Which of 13 crystals that contain manganese had a volume per atom of 11.4 Å³, to within 0.6 Å³, was determined by calculating one candidate at a time with WC in SIESTA 5.4.2. Each candidate was listed with its mean atomic mass, which was known beforehand.

```
candidate	mean atomic mass (u)
MnCd4S5 (R3m)	66.5
MnCo2 (CdI2 type)	57.6
SrMn4O8 (R-3m)	33.5
Mn3Zn4Cu (Cmmm)	61.2
MnSe (NiAs type)	67.0
CaMn2Bi2 (P-3m1)	113.6
MnCoRu2O6 (R3)	41.2
MnNi (CsCl type)	56.8
Ca2Mn3O8 (C2/m)	28.7
MnFeCo3Pt3 (R-3m)	109.1
CaMnFeP2 (I-4m2)	42.6
NbMnAlCo (F-43m)	58.4
Li2MnCoP2 (P-4m2)	31.6
```

The choice of candidates followed earlier results for crystals that contain manganese, in which a higher mean atomic mass mostly came with a larger volume per atom. The first candidate, NbMnAlCo, gave a volume per atom of 12.9 Å³. This was too high, so a crystal with a lower mean atomic mass came next: MnNi, with 56.8 u. It gave 11.9 Å³. This crystal was the one sought, and no further candidates were examined.